Looking for the share of Al replaced by Ga that puts the mean nearest-neighbour distance of Al3InO6 (R3) at 1.8991 Å to within 0.0030 Å, using PBEsol calculations in Quantum ESPRESSO 7.5. The available settings are limited to 0, 33.3, 66.7 and 100 %, and the answer must be sought among these.

The first run, at 66.7 %, gives 1.9364 Å.
Above target. A second run at 100 % should show the direction. It gives 1.9556 Å.
From a straight line through the two latest results, the target should be near 2 %. At 0 %, the closest option, the result is 1.8981 Å.
That matches 1.8991 Å within the tolerance. Search finished.